A target refractive index among crystals of three elements

Which of 14 crystals of three elements has a refractive index of 2.044, within 0.030? We calculate the refractive index for one candidate at a time with LDA in VASP 6.6.1.

The minimum direct gap of every candidate is known from earlier calculations. The table lists them.

```
candidate         minimum direct gap (eV)
LuAlO3 (R32)                         4.30
TiSnO4 (Cmmm)                        1.72
NaAlO2 (R-3m)                        5.25
LuTaO4 (P-4m2)                       2.81
ScTaO4 (P-4m2)                       2.89
Mg2ZnO3 (P-3m1)                      3.43
Mg3ZnS4 (P4/mmm)                     1.58
CaZnO2 (P3m1)                        1.69
Mg3ZnO4 (P3m1)                       2.18
AlPO4 (P3_121)                       5.81
YAlO3 (R-3)                          4.74
NaLi3S2 (Fd-3m)                      3.19
HfGeO4 (Cmmm)                        1.63
Hf5SiN8 (I-4)                        1.78
```

A guide for crystals of three elements: when the minimum direct gap is larger, the refractive index is mostly lower. Earlier results show this.

1. Mg2ZnO3 is tried first. Its refractive index is 1.903.
2. The value is too low. Next comes ScTaO4, whose minimum direct gap is smaller, at 2.89 eV. It gives 2.485.
3. The last two results, joined by a straight line, point to a minimum direct gap of about 3.30 eV. Nearest among the remaining crystals is NaLi3S2, with 3.19 eV. Its result is 2.039.

So this crystal is the one. The search took three runs.